## How to set the strain along [010] under uniaxial stress so that Ti2WSi2Ge4 (C2) reaches a chosen volume per atom

We want the strain along [010] under uniaxial stress at which Ti2WSi2Ge4 (C2) has a volume per atom of 15.04 Å³, give or take 0.01 Å³. The runs below use r2SCAN in VASP. The choice is limited to 0, +0.8, +1.6 and +2.4 %, so any answer has to be one of those.

I started at 0 %, which gives 14.87 Å³. At this point the result is too low. The physics helps here: stretching a crystal usually gives it more volume. So +0.8 % is the sensible next step, and it returns 14.96 Å³. From the last two results, a straight line hits the target at roughly +1.51 %. The nearest setting, +1.6 %, gives 15.04 Å³. That is within the tolerance, so the search stops here.